Matching a target work function within films with (100) faces that contain lead

The aim is to identify, among 11 films with (100) faces that contain lead, a crystal with a work function of 3.86 eV within 0.02 eV, calculating the work function of one candidate after another with PBE in Quantum ESPRESSO.

Earlier calculations have already provided the mean nearest-neighbour distance of every candidate, summarised in the table that follows.

```
candidate      crystal structure    film  mean nearest-neighbour distance (Å)
PdPb2(100)                I4/mcm  10.5 Å                                2.876
Sr2Pb3(100)               P4/mbm   8.4 Å                                3.276
PdSn2Pb2(100)               P2/c  12.0 Å                                2.850
Ge3SnPb2(100)              I-4m2   6.7 Å                                2.772
Pb6SeS5(100)                C2/m   6.4 Å                                2.689
Hf2SiPb(100)              Pmn2_1   7.9 Å                                2.739
CdPtPb(100)               P4/nmm  11.8 Å                                2.771
Zr2SiPb(100)              Pmn2_1   6.0 Å                                2.789
CaMn2Pb2(100)             I4/mmm   4.5 Å                                2.919
Pd2PbAs2(100)             P4/nmm   6.6 Å                                2.596
SnPb4Se5(100)             I4/mmm   6.6 Å                                2.872
```

For films with (100) faces that contain lead, earlier calculations indicate that where the mean nearest-neighbour distance is larger, the work function is mostly smaller. This trend steers the search. The calculation for Pb6SeS5(100), the first candidate, yields a work function of 4.18 eV. To bring the result down, a crystal with a larger mean nearest-neighbour distance is needed, and PdSn2Pb2(100), with a mean nearest-neighbour distance of 2.850 Å, gives 3.86 eV. This result lies within the tolerance, and the crystal is the one sought.